The question here is simple: which biaxial strain in the (010) plane gives InS (C2/m) a volume per atom of 23.53 Å³, to within 0.07 Å³? We answer it step by step with PBE+D3(BJ) calculations in VASP 6.6.1. We are limited to a fixed set of settings here, namely 0, +1, +2 and +3 %, so no other values can be chosen.

A first run at +3 % returns 24.00 Å³. With the value currently too high, we can use the fact that stretching a crystal usually gives it more volume. This points us to +1 %, which gives 23.33 Å³. The last two runs define a straight line, which crosses the target near +1.6 %. The closest setting on offer is +2 %. It gives 23.66 Å³. Neither +1 % nor +2 % gives a result within the tolerance, even though the target of 23.53 Å³ lies between them and they are adjacent settings. The closest result is 23.66 Å³, from +2 %. If we join the two results with a straight line, the target is reached at about +1.6 %.